Which of 12 crystals of space group I4/mmm that contain fluorine has a mean nearest-neighbour distance of 2.224 Å within 0.010 Å? Candidates calculated in turn with LDA using SIESTA 5.4.2.

Mean atomic mass is available for every candidate:

| candidate | mean atomic mass (u) |
|---|---|
| Cs2MgH2F2 | 47.16 |
| Ba3Sc2O5F2 | 51.66 |
| Ba3In2O5F2 | 63.30 |
| PbF4 | 56.64 |
| Ba3Y2O5F2 | 58.98 |
| Li3Ag2F5 | 33.16 |
| HfF2 | 72.16 |
| CsBrF | 77.27 |
| Mg2CdPbF8 | 43.35 |
| ZrF2 | 43.07 |
| NaBrF | 40.63 |
| Cd3Br4F2 | 77.20 |

Previous results for crystals of space group I4/mmm that contain fluorine: higher mean atomic mass, mostly larger mean nearest-neighbour distance. Used to order the candidates.

1. The first candidate, CsBrF, gives 2.531 Å.
2. Too high, so the search moves to a lower mean atomic mass. Mg2CdPbF8, with 43.35 u, gives 2.221 Å.

This is the crystal sought. Search closed.